# A search of crystals of space group P3m1 by shear modulus

The goal is to find which of 10 crystals of space group P3m1 has a shear modulus of 122.9 GPa, within 3.0 GPa. The shear modulus is calculated with PET-OMat-S in UPET 0.3.1, one candidate at a time. For each candidate, the volume per atom is already known from earlier work. The table shows these values.

| candidate | volume per atom (Å³) |
|---|---|
| CuPd2Sn | 16.97 |
| MnZn3Cd2O6 | 14.18 |
| Co7Cu3 | 11.13 |
| Zn4TeSe2S | 24.20 |
| TiMoGe | 16.76 |
| NiPd2IrSi2 | 14.36 |
| In2Au2Bi | 25.83 |
| Si3Ge | 21.15 |
| HfTaAlN3 | 10.39 |
| Ge2PbC3 | 14.34 |

The choice of candidate follows earlier results. For crystals of space group P3m1, the shear modulus mostly falls as the volume per atom rises.

For the first run, I chose MnZn3Cd2O6. Its calculated shear modulus is 31.2 GPa.

This is too low. The next choice is HfTaAlN3, which has a smaller volume per atom of 10.39 Å³. Its result is 123.3 GPa.

The target of 122.9 GPa is met within the tolerance. The search over crystals took two runs.